Using SevenNet-0 in SevenNet, we look for the biaxial strain in the (10-10) plane that brings the strain normal to the plane of In2O3 (R-3c) to 1.0 %, with a tolerance of 0.1 %. The available settings are limited to -1, -0.5, +0.5 and +1 %.

We start at +1 % and get -1.0 %. Our current value is too low, and a crystal that is stretched in a plane usually gets thinner across it. The search therefore moves to +0.5 %, which gives -0.5 %.

A linear estimate from the last two runs points to about -1.00 %. The nearest setting we can use is -1 %, and it gives 1.0 %. This is close enough to the target, and no further runs are needed.

For reference, here are all of these runs again, in the order they were carried out.

| strain (%) | normal strain (%) |
|---|---|
| 1 | -1.0 |
| 0.5 | -0.5 |
| -1 | 1.0 |